Which strain along [001] under uniaxial stress brings CdSO4 (Pmn2_1) to the wanted density

The question was at which strain along [001] under uniaxial stress the density of CdSO4 (Pmn2_1) reaches 4.529 g/cm³, within 0.008 g/cm³. I answered it with PBE calculations in VASP 6.6.1. For the setting itself, the options are limited to -4.5, -3, -1.5 and 0 %.

The run at 0 % came first, with 4.426 g/cm³. With the current value too low, and given that stretching a crystal usually lowers its density, the sensible next step was -1.5 %. It produced 4.466 g/cm³. A linear estimate from the last two runs gives about -3.9 %. Running at -4.5 %, the nearest setting available, gave 4.546 g/cm³. The target lies between the results at -4.5 % and -1.5 %, so I tried -3 %, which lies between them. It gave 4.506 g/cm³. Neither of the adjacent settings -4.5 % and -3 % gets within the tolerance, although 4.529 g/cm³ lies between what they give. The best of them is -4.5 %, with 4.546 g/cm³. By linear interpolation the target would be reached at about -3.9 %, which is not one of the available settings.